**Matching a chosen surface energy within films that contain copper**

A surface energy of 1.16 J/m², to within 0.05 J/m², is wanted from among 10 films that contain copper. The surface energy is worked out in CP2K with PBEsol, one crystal at a time. The table lists the mean nearest-neighbour distance for each candidate, taken from earlier calculations.

| candidate | crystal structure | film | mean nearest-neighbour distance (Å) |
|---|---|---|---|
| NiCuAgSn(100) | Pmn2_1 | 8.7 Å | 2.5919 |
| CuAg2Sn(100) | Pmmn | 6.9 Å | 2.8134 |
| Al2NiCu(110) | P4/mmm | 4.1 Å | 2.4683 |
| Cu2GeSe2S(010) | Imm2 | 11.5 Å | 2.2847 |
| InCuSe2(110) | I-42d | 4.1 Å | 2.4398 |
| CaCuP(11-20) | P6_3/mmc | 6.0 Å | 2.4416 |
| Cu3Ge(100) | Pmmn | 4.2 Å | 2.5655 |
| TlCu2S2(101) | I4/mmm | 7.1 Å | 2.4206 |
| CuPd3(100) | I4/mmm | 5.7 Å | 2.6570 |
| NiCuSb2(11-20) | P-3m1 | 8.1 Å | 2.5290 |

In earlier results for films that contain copper, the surface energy was mostly higher where the mean nearest-neighbour distance was larger. This rule, limited to films that contain copper, informs the selection.

1. For Cu2GeSe2S(010), the first candidate, the surface energy is 0.34 J/m².
2. Too low. The next candidate should have a larger mean nearest-neighbour distance, so NiCuSb2(11-20) (2.5290 Å) is tried. It gives 0.91 J/m².
3. Linear estimate from the last two results: a mean nearest-neighbour distance of about 2.6361 Å. The closest remaining candidate is CuPd3(100), at 2.6570 Å. It gives 1.94 J/m².
4. A straight line through the last two results puts the target at a mean nearest-neighbour distance of about 2.5601 Å. Of those left, Cu3Ge(100) comes nearest (2.5655 Å) and gives 1.18 J/m².

The crystal matches the target of 1.16 J/m², so no further crystals need checking.